To pin down the thickness of a film with (010) faces at which TiPtSi (Pnma) had a work function of 4.488 eV, within 0.008 eV, a series of optB88-vdW runs was made in SIESTA 5.4.2. The structures used here had first been relaxed with PBEsol. Only a fixed set of settings was available for the simulations: 3.8, 5.7, 7.6 and 9.4 Å.

The first run, at 9.4 Å, gave 4.567 eV. The first run had used the setting at one end of the range, and its value came out too high. That left only settings on one side, so the next run used 5.7 Å, which gave 4.485 eV. This result fell within the tolerance, so no further runs were needed. In all, the search took two runs.